Among 10 crystals of two elements, one with a shear modulus of 127 GPa, within 4 GPa, is to be found. Candidates are calculated one at a time with PET-MAD-S 1.6 in UPET 0.3.1.

The candidates and their volume per atom, taken from earlier calculations:

```
candidate    structure  volume per atom (Å³)
Ag3Sb       Cu3Au type                19.283
SO3               R-3c                 7.631
AuP2            P2_1/c                19.101
IrW7              Pm-3                15.843
Ge3Sn            P-4m2                25.992
TaV2       cubic Laves                14.913
AlRu             P2_13                13.850
W2Mo5             R-3m                15.875
WC           rock salt                10.342
YPt2       cubic Laves                18.570
```

The choice was guided by earlier results for crystals of two elements: where the volume per atom is larger, the shear modulus is mostly lower.

YPt2 is calculated first. Its shear modulus comes out as 71 GPa. To bring the result up, TaV2 is calculated next, with a smaller volume per atom of 14.913 Å³. It gives 79 GPa. The result is too low, so a crystal with a smaller volume per atom is taken next: WC, with 10.342 Å³. It gives 125 GPa. With this, a crystal matching the target of 127 GPa is identified. The search ends here.